This search looks for the biaxial strain in the (0001) plane at which the density of In4SbAs2P (R3m) hits 5.30 g/cm³ to within 0.01 g/cm³, using PBEsol as implemented in VASP. Only 0, +1, +2 and +3 % are available as settings for a run.

The first run, at 0 %, gives 5.44 g/cm³. Our last value was too high, and since stretching a crystal usually lowers its density, we know where to look next. The run at +1 % gives 5.37 g/cm³. A linear estimate from the last two runs points to about +2.0 %. We run at the closest available setting, +2 %, and get 5.30 g/cm³. This is within the tolerance, and the search is complete after three runs.